The question is at which biaxial strain in the (0001) plane the maximum atomic spin moment of Ta2NbCo8Mo (P3m1) comes to 1.139 μB, within 0.020 μB. It was answered by calculations with PBE using SIESTA. Runs are restricted to the settings 0, +0.8, +1.6 and +2.4 %.

The calculation at 0 %, the first of the series, gave 1.084 μB.

With the first run placed at the end of the range and its value found to be too low, the settings on one side were excluded. The calculation at +1.6 % followed and gave 1.249 μB.

According to a straight line through the two latest results, the target lies at about +0.53 %. At +0.8 %, the nearest possible setting, 1.177 μB was obtained.

The search ended without a suitable setting. The target of 1.139 μB lies between the results for the neighbouring settings 0 % and +0.8 %, but neither is within the tolerance. The closer of the two is +0.8 %, with 1.177 μB, and a straight line between the two results reaches the target at about +0.47 %.

The calculations described above are collected in the table that follows, in the order in which they were made.

| strain (%) | max. spin moment of an atom (μB) |
|---|---|
| 0 | 1.084 |
| 1.6 | 1.249 |
| 0.8 | 1.177 |